Calculations with PBEsol in VASP, done for one candidate at a time, are used to find which of 10 silver vacancies in crystals that contain gold has a defect formation energy of 0.85 eV, within 0.01 eV.

Listed below is the outward shift of the neighbours for each candidate, as found in earlier calculations.

```
candidate  crystal structure                                                      defect  mean outward shift of neighbours (Å)
Zn2AgAu              Heusler                                Ag vacancy, cell of 31 atoms                                 -0.14
YAgAu4                 F-43m                                Ag vacancy, cell of 23 atoms                                  0.00
AgAu2                   Immm                                Ag vacancy, cell of 26 atoms                                 -0.04
Ag2AuPd                 Pmm2  Ag vacancy (next to 6 Ag, 4 Au and 2 Pd), cell of 31 atoms                                 -0.04
InAg9AuSn               P4mm        Ag vacancy (next to 8 Ag and 4 Au), cell of 23 atoms                                 -0.05
Ag3Au5                I4/mmm        Ag vacancy (next to 4 Ag and 8 Au), cell of 31 atoms                                 -0.04
Ag7Au                   Pmm2                  Ag vacancy (site 1 of 7), cell of 31 atoms                                 -0.03
AgAuF4                I4/mcm                                Ag vacancy, cell of 23 atoms                                  0.18
Li2AgAuO2               Fmmm                                Ag vacancy, cell of 35 atoms                                  0.10
InAgAu          half-Heusler                                Ag vacancy, cell of 23 atoms                                 -0.05
```

For silver vacancies in crystals that contain gold, earlier results point to a trend: a larger outward shift of the neighbours mostly comes with a higher defect formation energy. The choice of candidates follows it.

For the Ag vacancy in YAgAu4, the first candidate, the result is 0.73 eV. With the value below the target, the Ag vacancy in Li2AgAuO2 is tried next for its larger outward shift of the neighbours of 0.10 Å. The result is 0.85 eV. With this crystal found, the search is complete after two runs.